Among 11 crystals that contain copper, one with a product of resistivity and mean free path of 13.5 ×10⁻¹⁶ Ω m², within 0.3 ×10⁻¹⁶ Ω m², was sought. Candidates were calculated one after another with PBE, using VASP. Below, each candidate is listed with its volume per atom, taken from earlier calculations.

| candidate | structure | volume per atom (Å³) |
|---|---|---|
| In3CoCu | P3m1 | 18.795 |
| Co2CuAg | P-6m2 | 13.108 |
| CuAgSnBi | P3m1 | 23.087 |
| Al2CuRu | P4/mmm | 13.469 |
| TaAlCoCu | P4mm | 13.501 |
| CuAg2Sn | Heusler | 18.109 |
| Y2ZnCu | Heusler | 22.002 |
| Ti2AlCu | P3m1 | 15.699 |
| Cu2Pt | I4/mmm | 13.221 |
| Al2Co2Cu | I4/mmm | 12.270 |
| Al2Cu2Pt | R3m | 14.187 |

In earlier results for crystals that contain copper, those with a larger volume per atom tended to have a larger product of resistivity and mean free path. Candidates were chosen with this in mind. The calculation for Al2Cu2Pt, the starting candidate, gave 10.0 ×10⁻¹⁶ Ω m². Since the value fell short of the target, the next candidate was CuAg2Sn, with a larger volume per atom of 18.109 Å³. Its result was 13.2 ×10⁻¹⁶ Ω m². CuAg2Sn met the target with 13.2 ×10⁻¹⁶ Ω m², after two runs.